## Tuning the mean nearest-neighbour distance of Si3Sn2C (P3m1) by biaxial strain in the (0001) plane

The task is to locate the biaxial strain in the (0001) plane for which the mean nearest-neighbour distance of Si3Sn2C (P3m1) equals 2.2194 Å, with a tolerance of 0.0010 Å. All runs use PBEsol in Quantum ESPRESSO. Runs can be carried out at 0, +1.5, +3 and +4.5 %, and at no other settings.

For the first run, at 0 %, the value obtained is 2.2116 Å. As the result is too low and stretching a crystal usually moves its atoms apart, the search moves to +1.5 %. That run gives 2.2196 Å. That value is acceptable, and the search is complete.